Selection of a crystal by basal-plane phonon-limited resistivity at 300 K from crystals that contain nickel

The aim was to find which of 11 crystals that contain nickel had a basal-plane phonon-limited resistivity at 300 K of 27.0 μΩ cm, within 0.7 μΩ cm. The basal-plane phonon-limited resistivity at 300 K was calculated for one candidate at a time with r2SCAN in the unnamed code. The table below records the Fermi velocity of each candidate, taken from earlier calculations.

```
candidate          mean Fermi velocity (×10⁵ m/s)
Ti2NiMo (P4/mmm)                             3.15
Ni3Sn (I4/mmm)                               4.13
InNiAu2 (P4/mmm)                             5.60
InNi2Cu (I4/mmm)                             6.83
AlNi2Cu (P4/mmm)                             4.72
NiTe2 (CdI2 type)                            5.50
NiAuPdSn (P3m1)                              5.12
InNiCu2 (P4/mmm)                             6.29
BaNiCu2 (R3m)                                4.95
NiSn (NiAs type)                             7.24
TaNi3 (I4/mmm)                               4.50
```

The search drew on earlier results for crystals that contain nickel, in which a higher Fermi velocity mostly coincided with a lower basal-plane phonon-limited resistivity at 300 K.

The first calculation, for InNiCu2, returned 7.2 μΩ cm. Too low. A lower Fermi velocity was sought, and Ti2NiMo, at 3.15 ×10⁵ m/s, gave 27.0 μΩ cm. With this result inside the tolerance, the crystal was identified and no further candidates were examined. The search used two runs.